I wanted to find the biaxial strain in the (0001) plane at which AlGa2Sb2As (P3m1) had a density of 4.921 g/cm³, to within 0.005 g/cm³, and ran WC calculations in GPAW to find it. Only the settings 0, +0.5, +1 and +1.5 % were available for runs, so I could not check anything in between.

My first run was at 0 %. It gave 4.993 g/cm³. The result so far was too high, and stretching a crystal usually lowers its density. That pointed to +0.5 % as the next setting, which gave 4.957 g/cm³.

The last two runs, joined by a straight line, pointed to about +1.00 %. The closest setting I could use was +1 %, and it gave 4.921 g/cm³. That matched the target of 4.921 g/cm³ within the tolerance, so I stopped.